**Search among single layers for a crystal with a prescribed electron affinity**

Among 11 single layers, one with an electron affinity of 5.022 eV, within 0.100 eV, was sought. The electron affinity was calculated for one candidate at a time with Quantum ESPRESSO at the rVV10 level. The geometries used were obtained from a preceding relaxation with PBE+D3(BJ). The table below gives the band gap of each candidate, as obtained in earlier calculations.

```
candidate  band gap (eV)
MgCl2                6.0
SnS2                 1.5
PbI2                 2.4
HfSeS                0.8
MoS2                 1.8
PtS2                 1.8
WS2                  1.9
ZrP2H2O6             4.3
GaSe                 1.9
ZrHfO4               4.5
WMoS4                1.8
```

Earlier results for single layers show that those with a larger band gap mostly have a smaller electron affinity. This is used to guide the choice of candidates.

1. For ZrP2H2O6, calculated first, the result was 2.292 eV.
2. A result below the target was obtained, so HfSeS was selected, having a smaller band gap of 0.8 eV. The calculation gave 5.036 eV.

This crystal is therefore the one that was sought, and the search is ended.